Calculations with PET-OMat-S, performed in UPET 0.3.1, are used to determine the thickness of a film with (11-20) faces at which the mean nearest-neighbour distance of Co2PBr (P-6m2) equals 2.2471 Å to within 0.0010 Å. Calculations are available only at the following settings: 4.9, 6.5, 8.1 and 9.8 Å.

Starting at 8.1 Å, one obtains 2.2327 Å.

As the result falls short of the target and its dependence on the setting is not yet known, a second point is taken at 4.9 Å, which gives 2.2197 Å.

Since the last change led away from the target, 9.8 Å, on the other side, is tried next and gives 2.2466 Å.

The result lies within the tolerance, so the search is concluded.

The complete set of runs, arranged in the order in which they were made, is given in the table below.

| thickness (Å) | mean nearest-neighbour distance (Å) |
|---|---|
| 8.1 | 2.2327 |
| 4.9 | 2.2197 |
| 9.8 | 2.2466 |